### Tuning the band gap of Si3Ge3N8 (R3) by shear strain between [0001] and [11-20]

The aim is to find the shear strain between [0001] and [11-20] that brings the band gap of Si3Ge3N8 (R3) to 2.91 eV, within 0.01 eV. Each run is a PBEsol calculation in VASP. For reference, the available settings are 0, +1.5, +3 and +4.5 %, and no others.

Starting at +1.5 %, the calculation gives 3.02 eV. Since the result is too high and the direction is not yet known, the next run is at 0 %. It yields 3.05 eV. The value moved away from the target. We therefore turn to +3 %, on the other side, which gives 2.98 eV. Continuing in the same direction, the next run is at +4.5 %, with a result of 2.92 eV. With this, the target of 2.91 eV is reached within the tolerance, and no further runs are needed.